## A crystal with a set volume per atom among crystals of space group I-4m2

The aim is to find, among 10 crystals of space group I-4m2, one with a volume per atom of 15.86 Å³, within 0.50 Å³. Candidates are calculated one by one with LDA in Quantum ESPRESSO.

The table lists the known mean atomic mass of each candidate.

```
candidate	mean atomic mass (u)
Al3As2P	44
MoGeO4	39
ZnCd6S7	69
YScAl2N4	30
GaIn2As2P	80
ZrTiSe4	76
HfGeO4	53
LiLaSb2O7	46
Hf2SiSnO8	53
Al2InSb3	89
```

Earlier results for crystals of space group I-4m2 show that a higher mean atomic mass mostly goes with a larger volume per atom. This guides the choice.

The search starts with Al3As2P, which gives 21.57 Å³.

A lower mean atomic mass should lower the result, so YScAl2N4 (30 u) follows and gives 10.61 Å³.

A linear estimate gives a mean atomic mass of about 37 u for the target. Among those left, MoGeO4 with 39 u is closest, and its value is 11.45 Å³.

The search ends without a match. The results so far and the rule that guided the search indicate that the wanted crystal should have a mean atomic mass between 39 u and 44 u, but no untried candidate falls in that range. The closest result was that of MoGeO4, at 11.45 Å³.